The question was which of 13 crystals that contain tin reaches a shear modulus of 163.89 GPa within 4.00 GPa, and we answered it by calculating one candidate at a time with PET-MAD-S 1.6+D3(BJ) in UPET 0.3.1. The table below lists the volume per atom of each candidate, as known from earlier calculations.

| candidate | structure | volume per atom (Å³) |
|---|---|---|
| HfSi3GeSnN8 | Pm | 12.38 |
| CsRbSnCl6 | F-43m | 29.30 |
| Zr4Hf3SnS16 | C2/m | 22.69 |
| HfSn3SeS7 | P3m1 | 23.26 |
| Sn3N4 | Fd-3m | 13.06 |
| Sn4Se5S3 | P3m1 | 24.84 |
| Si8GeSnC10 | Pm | 10.96 |
| Sn3SeS5 | P3m1 | 23.38 |
| TiSnSe4 | P3m1 | 24.26 |
| Sn3Se2S4 | C2/m | 24.05 |
| GeSnSeS3 | P3m1 | 22.10 |
| Zr2TiSnN4Cl4 | Fmm2 | 19.24 |
| MgSn2Br6 | P-31m | 31.02 |

In earlier results for crystals that contain tin, the shear modulus was mostly lower where the volume per atom was larger. The search uses this as a guide.

For TiSnSe4, the first candidate, the shear modulus is 19.52 GPa. This is too low, so we turned to a crystal with a smaller volume per atom: Si8GeSnC10, whose volume per atom is 10.96 Å³, gives 161.29 GPa. That is close enough to the target, 163.89 GPa, and the search ends with this crystal after two runs.